Target: a minimum direct gap of 1.013 eV ± 0.010 eV for NaLiS2 (P3m1). Runs with WC in SIESTA vary the biaxial strain in the (0001) plane until the target is met. These calculations use structures relaxed earlier with PBEsol. Runs are possible only at -1.5, -0.75, 0, +0.75 and +1.5 %.

At -0.75 %, the first result is 1.071 eV.

The value lies above the target, and a single point gives no direction. We therefore try 0 % and get 1.121 eV.

The linear estimate from the last two runs is about -1.62 %. We run at -1.5 %, the closest available setting, and get 1.017 eV.

The value falls within the tolerance. No further run is needed.